Finding the biaxial strain in the (001) plane that gives Mg3Cd4Te6Se (Cm) a target density

Target: a density of 5.07 g/cm³ for Mg3Cd4Te6Se (Cm), to within 0.01 g/cm³, by varying the biaxial strain in the (001) plane. Calculations were done with PBEsol+D3 in SIESTA 5.4.2. We can carry out calculations at -2, -1, 0, +1 and +2 %, and at no other settings.

A first calculation at 0 % yields 5.11 g/cm³. The value so far is too high. Since stretching a crystal usually lowers its density, the next run uses +1 %, which gives 5.09 g/cm³. The last two points, joined by a straight line, meet the target at about +2.0 %. We used +2 %, the nearest setting, which gives 5.06 g/cm³. Close enough to 5.07 g/cm³, so the search is complete.